Finding the biaxial strain in the (001) plane that gives CoNi2PdSi4 (Pm) the wanted in-plane stress

Here we search for the biaxial strain in the (001) plane that gives CoNi2PdSi4 (Pm) an in-plane stress of -9.281 GPa, within 0.800 GPa. Each run is a calculation with PET-MAD-S 1.6 in UPET. We can only run the calculations at the following settings: -3, -1.5, +1.5 and +3 %. Values in between are not available.

At +3 %, the first calculation gives 7.142 GPa. So far the value is too high. Here some physics helps: more stretching needs more tensile stress. Following that, we try +1.5 % and get 3.896 GPa. If we draw a straight line through the last two results, it hits the target at about -4.6 %. We run the nearest available setting, -3 %, and get -8.937 GPa. That is close enough to the target of -9.281 GPa, so the search stops here after three runs.